# Finding the biaxial strain in the (001) plane that gives ZrSi2GeO8 (C2/m) the effective electron mass we want

At which biaxial strain in the (001) plane does ZrSi2GeO8 (C2/m) reach an effective electron mass of 1.164 mₑ, within 0.005 mₑ? I worked this out with r2SCAN calculations in VASP 6.6.1. The setup allows runs at 0, +0.8, +1.6 and +2.4 %, but not at any other setting.

The first run, at 0 %, gave 1.097 mₑ.

After the first result came back too low at an end of the range, the search could only go one way. +1.6 % was next in line and returned 1.161 mₑ. That was close enough, so the search ended after two runs.